**Finding the strain along [0001] under uniaxial stress that gives PtSn3SeS7 (R3m) the right volume per atom**

To settle which strain along [0001] under uniaxial stress yields a volume per atom of 23.120 Å³ for PtSn3SeS7 (R3m), within 0.010 Å³, a series of PBEsol calculations was run in VASP. Runs are available at -0.5, 0, +0.5 and +1 % and at no other settings.

The search begins at 0 %, where the result is 22.988 Å³. It is known that stretching a crystal usually gives it more volume. Since the value found so far is too low, the search shifts accordingly to +1 %, where the result is 23.116 Å³. With that, the target of 23.120 Å³ is met within the tolerance, and two runs turned out to be enough.